Finding the biaxial strain in the (0001) plane that gives HfSnSe4 (P-3m1) a target strain normal to the plane

To find the biaxial strain in the (0001) plane that brings the strain normal to the plane of HfSnSe4 (P-3m1) to 0.4 % (within 0.1 %), I ran a series of PBE+D3(BJ) calculations in VASP. My runs are limited to -1.6, -0.8, +0.8 and +1.6 %, with nothing in between.

At +1.6 % the first calculation gives -1.0 %.

The current value is too low. I went to -0.8 % because a crystal that is stretched in a plane usually gets thinner across it, and that run returned 0.5 %. This is close enough to 0.4 %, so no further runs were needed.